Choosing the pressure at which MnB (Pnma) attains a required density

For MnB (Pnma), which pressure gives a density of 6.76 g/cm³, within 0.01 g/cm³? We answer this with calculations in VASP 6.6.1, using PBEsol. Calculations can be run only at the following settings: 0, 1.5, 3 and 4.5 GPa.

At 3 GPa, the starting point, the result is 6.83 g/cm³. The current value is too high. It is known that pressure raises the density, so the appropriate next step is 0 GPa, for which the value is 6.76 g/cm³. This is within the tolerance of the target, and the search is complete.